Calculations with PBEsol in CP2K 2026.2 are used to identify the share of Ni replaced by Cu that brings the lattice parameter a of NiS (NiAs type) to 3.4109 Å, within 0.0020 Å. For this purpose, computations are limited to the values 0, 5.56, 8.33 and 16.67 %.

An initial calculation at 8.33 % yields 3.4249 Å. This value is too high, and a single run does not indicate in which direction to proceed. A second run is therefore made at 0 %, giving 3.4100 Å. The result is therefore close enough to the target of 3.4109 Å, and the search ends after two runs.